The aim is to find the shear strain between [1-100] and [11-20] at which the mean nearest-neighbour distance of CrN (WC type) reaches 2.008 Å, within 0.001 Å. Calculations with CHGNet 0.3.0 in the chgnet package are used to answer this. Calculations are available only at the settings 0, +1.12, +2.25 and +3.38 %.

A first calculation at +2.25 % gives a value of 2.013 Å. Since the result is too high and its dependence on the setting is not yet known, a second calculation is made at +1.12 %, giving 2.016 Å. The last two results, joined by a straight line, point to about +4.1 %. Since the nearest available setting is +3.38 %, the next run is made there. It gives 2.008 Å. The result falls within the tolerance, which ends the search after three runs.